Locating a crystal with a given mean nearest-neighbour distance among crystals of space group Pa-3

Here the search runs over 13 crystals of space group Pa-3, seeking a mean nearest-neighbour distance of 2.8986 Å within 0.0300 Å. We compute one candidate at a time, with PET-OMAD-S in UPET.

The mean atomic mass is already known for every candidate and is listed below.

| candidate | mean atomic mass (u) |
|---|---|
| PdSb2 | 116.65 |
| PtN2 | 74.36 |
| LiSb2 | 83.49 |
| ZnSe2 | 74.44 |
| SnTe2 | 124.64 |
| MgH2 | 8.77 |
| FeTe2 | 103.68 |
| GeO2 | 34.88 |
| RuS2 | 55.06 |
| IrS2 | 85.45 |
| CuBr | 71.72 |
| FeSe2 | 71.26 |
| ZrS2 | 51.78 |

Earlier results for crystals of space group Pa-3 show that those with a higher mean atomic mass mostly have a larger mean nearest-neighbour distance. This guides the choice of the next candidate. Our first choice is FeTe2. Its mean nearest-neighbour distance is 2.5595 Å. Since this falls short, we choose a candidate with a higher mean atomic mass, namely SnTe2 (124.64 u). Its result is 2.9170 Å. Since the result lies within the tolerance, this is the crystal sought and no further candidates need checking.